## Finding the biaxial strain in the (001) plane that gives ZrTiO4 (Pmma) the wanted mean nearest-neighbour distance

Task: find the biaxial strain in the (001) plane at which the mean nearest-neighbour distance of ZrTiO4 (Pmma) reaches 1.952 Å, within 0.003 Å. Each trial is a PBEsol calculation in the unnamed plane-wave code. Keep in mind that calculations are possible at -4.5, -3, -1.5 and 0 % only.

We start at -4.5 % and obtain 1.946 Å. So far the result is too low, and it is known that stretching a crystal usually moves its atoms apart. The search therefore continues with -3 % and obtains 1.962 Å. Between the neighbouring settings -4.5 % and -3 %, the results bracket 1.952 Å, yet both miss the tolerance. Of the two, -4.5 % comes closest with 1.946 Å. Interpolating linearly, the target would be reached near -3.9 %.